We have 11 crystals of space group Cmmm that contain oxygen. We want one whose band gap is 2.148 eV, give or take 0.080 eV. The band gap comes from vdW-DF calculations in SIESTA, one crystal after another.

The table lists the volume per atom for each candidate. These values come from earlier calculations.

| candidate | volume per atom (Å³) |
|---|---|
| HfSiO4 | 10.6 |
| Hf4C3O | 12.8 |
| Ba2SrTi2SnO9 | 13.8 |
| TiSiO4 | 9.6 |
| Ti4C3O | 10.5 |
| ZrTiO4 | 12.2 |
| Ba2SrZrTi2O9 | 13.9 |
| Ba2SrHfTi2O9 | 13.8 |
| ZrHf2VO8 | 12.5 |
| HfSnO4 | 13.2 |
| Ta2O5 | 14.4 |

Earlier results for crystals of space group Cmmm that contain oxygen show that a larger volume per atom mostly goes with a larger band gap. This guides the choice.

We calculate ZrHf2VO8 first. It gives 0.000 eV. Too low. We move to a larger volume per atom and pick Ba2SrZrTi2O9, whose volume per atom is 13.9 Å³. This gives 2.005 eV. The result is below the target. Next: a crystal with a larger volume per atom, namely Ta2O5 (14.4 Å³). Result: 2.102 eV. This crystal meets the target of 2.148 eV. The search ends after three runs.